Setting the density of ZnIn2SnO6 (P-6m2) by adjusting the pressure

Using VASP at the r2SCAN level, I search for the pressure that brings the density of ZnIn2SnO6 (P-6m2) to 7.0 g/cm³, with a tolerance of 0.1 g/cm³. For this question I was limited to 0, 5, 10 and 15 GPa.

My first run, at 5 GPa, gives 6.8 g/cm³.
At this point my result was too low. It is known that pressure raises the density, so the next setting I chose was 10 GPa, and it yielded 7.0 g/cm³.
The result agrees with 7.0 g/cm³ within the tolerance, which concluded the search. In total I made two runs.